The aim is to identify one of 13 crystals that contain antimony with a density of states near the Fermi level of 0.44 states/eV per atom, accurate to 0.02 states/eV per atom, and LDA calculations in SIESTA 5.4.2 are carried out candidate by candidate. All crystals were first relaxed at the PBEsol level, and these structures were then used throughout.

The table below gives the mean atomic mass of each candidate, which is known beforehand.

```
candidate    structure  mean atomic mass (u)
Mn3Cu2PtSb3       P3m1                    95
Sb2CS         P6_3/mmc                    72
Mn2CuAgSb2       P-4m2                    87
AlB3Sb2N2         P3m1                    41
GaB3Sb2As2        P3m1                    62
Al2SbAs             Cm                    63
InBSbN             R3m                    65
Mn3Co2PtSb3       P3m1                    94
Mn3PtRu2Sb3       P3m1                   103
GaSbP6             R3m                    47
Mn2NiPdSb2         R3m                    86
LiAg2Sb        Heusler                    86
AgAuPd2Sb2        P3m1                   127
```

Since earlier results for crystals that contain antimony show that those with a higher mean atomic mass mostly have a higher density of states near the Fermi level, the mean atomic mass of each candidate offered a guide to where its density of states near the Fermi level would lie.

Calculated first, GaSbP6 has a density of states near the Fermi level of 0.20 states/eV per atom. The value lies below the target, which points to a candidate whose mean atomic mass is higher. For Sb2CS, with 72 u, the result is 0.25 states/eV per atom. Since the target is undershot, the next candidate is Mn3Cu2PtSb3, whose mean atomic mass is higher at 95 u, and it returns 0.43 states/eV per atom. The calculation for Mn3Cu2PtSb3 gives 0.43 states/eV per atom, which meets the target, so three runs suffice.